For Sc4AlN5 (R-3m), the strain along [11-20] under uniaxial stress is sought at which the minimum direct gap equals 1.277 eV within a tolerance of 0.006 eV. The minimum direct gap is calculated with PBE using VASP. Calculations are available only at -1.5, -1, -0.5 and 0 %.

A first calculation at 0 % yields 1.318 eV. A value that is too high at the very edge of the range leaves only one direction open. Accordingly, −0.5 % is tried next, with a result of 1.277 eV. This is within the tolerance of the target, and the search ends here.